The task is to pick out, from 13 crystals that contain aluminium, one with a shear modulus of 116.2 GPa within 5.0 GPa. The candidates are calculated singly with PBEsol in VASP. Here is the formation energy of every candidate, as found in earlier calculations.

| candidate | structure | formation energy (eV/atom) |
|---|---|---|
| TaAlPt2 | P4/mmm | -0.808 |
| Al4AsP3 | Amm2 | -0.535 |
| AlPt | R-3m | -0.796 |
| Al2Ga2Sb3As | R3m | -0.139 |
| MnAl2Mo3 | P4mm | -0.146 |
| LiTiAlPd | F-43m | -0.593 |
| KAl2Ga | F-43m | 0.287 |
| Sc2AlN3 | C2/c | -1.754 |
| Al2O3 | R-3c | -3.149 |
| Al2Ga2SiO8 | C2/m | -2.603 |
| Ti3AlCu2 | P4/mmm | -0.184 |
| Al6Sb5As | P31m | -0.151 |
| Al3Rh2Ru | P4/mmm | -0.971 |

Among crystals that contain aluminium, a higher formation energy has mostly gone with a lower shear modulus in earlier results, so that is our guide here.

The search opens with Ti3AlCu2. Its shear modulus is 54.8 GPa. The value is too low, so we went for Sc2AlN3, which has a lower formation energy of -1.754 eV/atom. It gives 161.1 GPa. Going by a linear estimate from the last two results, the target lies at a formation energy of about -1.091 eV/atom. The best match left is Al3Rh2Ru at -0.971 eV/atom, giving 123.0 GPa. A linear estimate from the last two results points to a formation energy near -0.831 eV/atom. The nearest remaining candidate is TaAlPt2 (-0.808 eV/atom), which gives 68.0 GPa. After four runs, we have not found the crystal we were looking for. The results and the search rule point to a formation energy between -0.971 eV/atom and -0.808 eV/atom, aiming at 116.2 GPa, yet no candidate left to try has a value there. Of everything computed, Al3Rh2Ru came closest with 123.0 GPa.